## Determination of the biaxial strain in the (001) plane that sets the band gap of KHf2BiO6 (Amm2)

Target: a band gap of 3.432 eV for KHf2BiO6 (Amm2), within 0.010 eV. Variable: biaxial strain in the (001) plane. Method: PBE in Quantum ESPRESSO. Runs are possible only at the following settings: 0, +0.8, +1.6 and +2.4 %.

Starting point: 0 %, with a result of 3.498 eV. The first run used the outermost setting and gave a value that is too high. Only settings on one side remain, so the next run uses +0.8 %. It gives 3.437 eV. With this result inside the tolerance of the target, the search is complete.